For GaInSbAs (P2), we want the share of In replaced by Al at which its band gap equals 0.91 eV within 0.03 eV. Runs with TASK in VASP settle this. The crystal structures had been relaxed with PBEsol before these calculations. The settings available for the runs were 0, 33.3, 66.7 and 100 %, and no others.

The first run, at 33.3 %, gives 0.62 eV. Since the value is too low and one run leaves the direction open, we add a run at 66.7 %, giving 0.76 eV. Still short of the target after a step in the right direction, we move on to 100 % and get 0.89 eV. Since the result now agrees with the target within the tolerance, no further runs are needed.